Locating a crystal with a specified minimum direct gap among sheets that contain selenium

This search aimed to find, among 15 sheets that contain selenium, one whose minimum direct gap came within 0.040 eV of 0.815 eV. Each candidate was calculated in turn with rev-vdW-DF2 using Quantum ESPRESSO 7.5.

Before the search, the mean nearest-neighbour distance of every candidate was available from earlier work, and these values were tabulated as follows.

<table>
<tr><th>candidate</th><th>form</th><th>mean nearest-neighbour distance (Å)</th></tr>
<tr><td>Ga2In2SeS3</td><td>single layer</td><td>2.4092</td></tr>
<tr><td>WSe2</td><td>turned 180°, Se over W</td><td>2.5427</td></tr>
<tr><td>SnSeS</td><td>2 layers</td><td>2.6553</td></tr>
<tr><td>Ge2BiSbSe5</td><td>single layer</td><td>2.8239</td></tr>
<tr><td>WMoSe4</td><td>2 layers</td><td>2.5384</td></tr>
<tr><td>WSeS</td><td>single layer</td><td>2.4617</td></tr>
<tr><td>WMoSe2S2</td><td>2 layers</td><td>2.4544</td></tr>
<tr><td>ScAlSe3</td><td>single layer</td><td>2.4626</td></tr>
<tr><td>HfSeS</td><td>parallel, Se over Hf</td><td>2.5884</td></tr>
<tr><td>Sc2Te2Se</td><td>2 layers</td><td>2.8275</td></tr>
<tr><td>ZrHf3Se8</td><td>2 layers</td><td>2.6789</td></tr>
<tr><td>CdPSe3</td><td>single layer</td><td>2.3399</td></tr>
<tr><td>GaSe</td><td>parallel, Se over Ga</td><td>2.4668</td></tr>
<tr><td>MoTeSe</td><td>parallel, Te over a hollow</td><td>2.6065</td></tr>
<tr><td>ScSbSe3</td><td>single layer</td><td>2.7306</td></tr>
</table>

Among sheets that contain selenium, earlier results had shown that a larger mean nearest-neighbour distance was mostly accompanied by a smaller minimum direct gap. I used this to choose the next candidate.

1. The first candidate was Ga2In2SeS3, whose minimum direct gap came out as 1.913 eV.
2. To bring the value down, the search moved to a larger mean nearest-neighbour distance: Ge2BiSbSe5, with 2.8239 Å, gave 0.803 eV.

This crystal therefore matched the target of 0.815 eV, and the search was complete after two runs.